This search looked for the pressure that brought the lattice parameter a of TaVS5 (I4mm) to 6.2784 Å, within 0.0006 Å, using PBEsol calculations in CP2K 2026.2. No runs were possible at settings other than 0, 0.5, 1 and 2 GPa.

The first calculation was done at 0.5 GPa and gave 6.2735 Å. At this point the result was too low. It is known that pressure usually shortens the lattice parameters, so the search moved to 0 GPa. This gave 6.2781 Å. The result matched the target of 6.2784 Å within the tolerance, and no further runs were made.